For ScAlN2 (P4/mmm) we seek the biaxial strain in the (100) plane that brings its density to 3.97 g/cm³, allowing a tolerance of 0.01 g/cm³. The calculations are run with PBE in Quantum ESPRESSO. The settings at which a run can be made are -1.5, 0, +1.5 and +3 %, and none besides.

At 0 % the calculation gives 4.08 g/cm³. As the current value is too high and stretching a crystal usually lowers its density, the search moves to +1.5 %. This gives 3.98 g/cm³. The value is now close enough to 3.97 g/cm³, and no further runs are needed.